Which of 11 crystals of space group R-3c has a density of 2.804 g/cm³, within 0.200 g/cm³? To answer this, the density is calculated for one candidate at a time with PBE+D3 in SIESTA.

For all candidates, the mean atomic mass is known already, as listed here.

| candidate | mean atomic mass (u) |
|---|---|
| LiNO3 | 13.79 |
| CaCO3 | 20.02 |
| Al2O3 | 20.39 |
| NaNO3 | 17.00 |
| LiBiO3 | 52.78 |
| LaAlO3 | 42.78 |
| GaBiO3 | 65.34 |
| In2O3 | 55.53 |
| LaGaO3 | 51.33 |
| Al2S3 | 30.03 |
| CdCO3 | 34.48 |

Guided by earlier results for crystals of space group R-3c, in which a higher mean atomic mass mostly came with a higher density, the search picks its candidates accordingly. First in line is GaBiO3. Its calculated density is 8.983 g/cm³. Too high a result leads to NaNO3, a candidate with a lower mean atomic mass (17.00 u). The calculation gives 2.246 g/cm³. According to a linear estimate from the last two results, the target corresponds to a mean atomic mass of about 21.00 u. The nearest remaining candidate is Al2O3, at 20.39 u, which yields 3.901 g/cm³. The last two results, on a straight line, point to a mean atomic mass near 18.14 u. Among the candidates not yet calculated, CaCO3 (20.02 u) lies nearest and gives 2.669 g/cm³. With this value inside the tolerance, the search is complete after four runs.